# Searching among crystals that contain platinum for a chosen net spin moment per atom

The question is which of 11 crystals that contain platinum has a net spin moment per atom of 1.242 μB, to within 0.050 μB. Candidates are calculated one after the other with PBEsol in FLEUR. The geometries used here come from an earlier relaxation with LDA.

For each candidate, earlier calculations provide the density of states near the Fermi level. They are summarised below.

| candidate | structure | DOS within 0.2 eV of the Fermi level (states/eV per atom) |
|---|---|---|
| CoNi4PdPt2 | Pmmm | 1.35 |
| Fe3Pd4Pt | I4/mmm | 0.72 |
| FeNiPt2 | P4/mmm | 0.85 |
| NiPt | R-3m | 1.44 |
| Fe2NiPdPt2 | Cm | 0.90 |
| Fe3Co4Pt | I4/mmm | 0.68 |
| Fe3Ni4Pt | I4/mmm | 0.74 |
| FeCoNi4Pt2 | Pmmm | 1.21 |
| Ni6Pt | C2/m | 1.57 |
| CoNi4Pt2Ru | Pmmm | 1.47 |
| FePt | CsCl type | 1.36 |

Among crystals that contain platinum, a higher density of states near the Fermi level mostly goes with a smaller value of the net spin moment per atom, according to earlier results. The search uses this relation.

1. First, CoNi4PdPt2 is examined. Its net spin moment per atom is 0.670 μB.
2. The result is below the target. Moving to a lower density of states near the Fermi level leads to Fe2NiPdPt2, whose density of states near the Fermi level is 0.90 states/eV per atom. The calculation gives 1.248 μB.

It meets the target of 1.242 μB within the tolerance. The search ends after two runs.